## Adjusting the pressure to reach a target lattice parameter a in CaTi2PbO6 (P4/mmm)

Here we search for the pressure that gives CaTi2PbO6 (P4/mmm) a lattice parameter a of 3.852 Å, to within 0.001 Å. The calculations are done with PBEsol, using VASP. We cannot choose any setting we like here. The only ones we can run are 0, 1.5, 3 and 4.5 GPa.

As a starting point we choose 0 GPa, and the calculation gives 3.881 Å. Let us use what we know from physics. The current value is too high, and pressure usually shortens the lattice parameters. That points us toward 3 GPa, and the calculation gives 3.861 Å.

A straight line through the last two runs reaches the target at about 4.4 GPa. The nearest setting available is 4.5 GPa, and it gives 3.852 Å. We have reached 3.852 Å within the tolerance, and the search ends here.